The aim is to find the shear strain between [0001] and [1-100] at which InAs (wurtzite) has a mean nearest-neighbour distance of 2.6287 Å, within 0.0004 Å. Method: TM in VASP 6.6.1. The search is limited to 0, +2.25, +4.5 and +6.75 %, as runs at other settings are not possible.

A run at 0 % yields 2.6308 Å. Starting at the extreme setting left a value that is too high. Every remaining setting lies on one side. The next run uses +4.5 % and gives 2.6249 Å. A linear estimate from the last two runs puts the target near +1.6 %. The closest setting, +2.25 %, gives 2.6285 Å. This meets the target of 2.6287 Å within the tolerance, and the search ends after three runs.